# Search over biaxial strain in its plane for the wanted film height of TaS2 (single layer)

We want the biaxial strain in its plane at which the film height of TaS2 (single layer) comes to 3.05 Å, give or take 0.01 Å, and we are finding it with LDA in Quantum ESPRESSO 7.5. We can carry out the calculations at 0, +0.8, +1.6 and +3.2 %, and at no other settings.

At +1.6 %, the starting point, the result is 3.00 Å.

This falls short of the target, and a single run gives no direction, so we added a run at +3.2 %. The result is 2.95 Å.

Drawing a straight line through the last two results puts the target near 0.00 %. We ran the closest available setting, 0 %, and got 3.05 Å.

This meets the target of 3.05 Å within the tolerance, and the search is finished.